### Setting the lattice parameter a of WMoC2 (Pmm2) through adjustment of the share of C replaced by P

This section determines, by PET-OMat-S calculations in UPET, the share of C replaced by P that brings the lattice parameter a of WMoC2 (Pmm2) to 2.941 Å with a tolerance of 0.005 Å. The set of permitted settings is limited to 0, 6.25, 12.5 and 25 %, and any run must use one of these.

Starting at 0 % yields 2.840 Å. The first run was made at one end of the range of settings, and its value came out too low. Only settings on one side of it therefore remain, so 12.5 % was run next, giving 2.888 Å. Fitting a straight line to the last two results puts the target at roughly 26.3 %. The closest setting that can be used is 25 %, and it gives 2.940 Å. The result is within tolerance, which concludes the search.